Among 10 crystals of three elements, a crystal with a formation energy of −0.704 eV/atom, within 0.070 eV/atom, is sought. Calculations with mBEEF in VASP are carried out for one candidate after another. Earlier calculations provide the mean nearest-neighbour distance of every candidate. The values are shown below.

| candidate | structure | mean nearest-neighbour distance (Å) |
|---|---|---|
| TiNbMo2 | F-43m | 2.744 |
| Mg2Sc6O | Fm-3m | 2.460 |
| Ti3NbMo4 | P4/mmm | 2.729 |
| GaNi4Ge3 | Im-3m | 2.510 |
| ZrTiSi | P-62m | 2.658 |
| SiPbO4 | I-4 | 1.696 |
| LaGaO3 | cubic perovskite | 2.097 |
| VIrO4 | Cmmm | 1.943 |
| Nb6AlIn | Pm-3 | 2.610 |
| Hf3TaN4 | P4/mmm | 2.202 |

The choice was guided by earlier results for crystals of three elements, in which the formation energy is mostly higher where the mean nearest-neighbour distance is larger. The first candidate is VIrO4, and its formation energy comes out as −1.700 eV/atom. With the result too low, Hf3TaN4 is taken next, as its mean nearest-neighbour distance of 2.202 Å is larger. It gives −1.564 eV/atom. Since the value is too low, a candidate with a larger mean nearest-neighbour distance is chosen. GaNi4Ge3 (2.510 Å) gives −0.206 eV/atom. A straight line through the last two results puts the target at a mean nearest-neighbour distance of about 2.397 Å. Of the remaining candidates, Mg2Sc6O comes closest (2.460 Å), and it gives −0.686 eV/atom. The target −0.704 eV/atom is thereby met, so this crystal was taken as the one looked for.